Screening crystals of space group I4/mmm for a target mean nearest-neighbour distance

This brief records a search among 16 crystals of space group I4/mmm for a mean nearest-neighbour distance of 2.72 Å (tolerance 0.03 Å). Each candidate is calculated in turn with the unnamed plane-wave code at the PBEsol level. The candidates and their mean atomic mass, which is already known, are given below.

```
candidate  mean atomic mass (u)
LaC2                      54.31
TiAl4Cu                   36.56
TaCo2Si2                  71.00
MnCo5Pd2                  70.31
Rb2AgPdF6                 49.92
BaCr2As2                  78.23
Sr3Al2O6                  37.53
Sr2MoO4                   47.88
VRh8                      97.14
ZnIn2F4                   53.00
ScCu3                     58.90
Li4CuF5                   18.63
TiAu8                    180.40
Li5BrCl4                  25.64
Pt2Rh                    164.36
LaCu2Si2                  64.43
```

Earlier results for crystals of space group I4/mmm show that those with a higher mean atomic mass mostly also have a larger mean nearest-neighbour distance. This relation guides the choice of the next candidate.

The first result, for MnCo5Pd2, is 2.55 Å. The value lies below the target. Moving to a higher mean atomic mass, the next choice is VRh8 (mean atomic mass: 97.14 u), with the result 2.62 Å. Being too low, the last result points to a higher mean atomic mass. Pt2Rh, with 164.36 u, is calculated next and gives 2.71 Å. With this result inside the tolerance, the crystal is identified and the search stops.